Take PdTe2 (CdI2 type). We change its pressure until the Debye temperature is 230.03 K, within 0.80 K. The calculations are PBEsol, done in VASP. The catch is that runs exist for 0, 0.5, 1 and 2 GPa and for nothing in between.

At 0 GPa, the first run gives 221.88 K. At the extreme setting used first, the computed value is too low. The remaining settings lie on a single side, and 1 GPa is taken next. It gives 229.84 K. This is close enough to 230.03 K. We are done, after two runs.